Which of 11 crystals that contain selenium has an effective electron mass of 0.476 mₑ, within 0.010 mₑ? The effective electron mass is calculated with LDA in PySCF 2.15.1, one candidate at a time. All structures had been relaxed with PBE+D3(BJ) first. Each candidate's minimum direct gap, taken from earlier calculations, is listed below.

| candidate | structure | minimum direct gap (eV) |
|---|---|---|
| Sb2TeSeS | R3m | 0.4 |
| W2Mo2TeSe7 | P3m1 | 1.0 |
| WMoSe4 | P-6m2 | 1.3 |
| Sn3Se2S4 | Cm | 0.7 |
| In2Se2S | Cm | 0.5 |
| HfPtSe2S2 | Pm | 0.6 |
| MoSe2 | P6_3/mmc | 1.5 |
| Sn2SeS3 | P-3m1 | 1.1 |
| Sn3Se5S | P3m1 | 0.7 |
| W2TeSe3 | P2_1/m | 1.0 |
| As4Se3S3 | Cm | 0.8 |

The choice is guided by earlier results for crystals that contain selenium: a larger minimum direct gap mostly means a larger effective electron mass. Start with Sn2SeS3: 0.379 mₑ. The result is too low. WMoSe4, with the larger minimum direct gap of 1.3 eV, follows and gives 0.477 mₑ. This is the crystal sought. The search took two runs.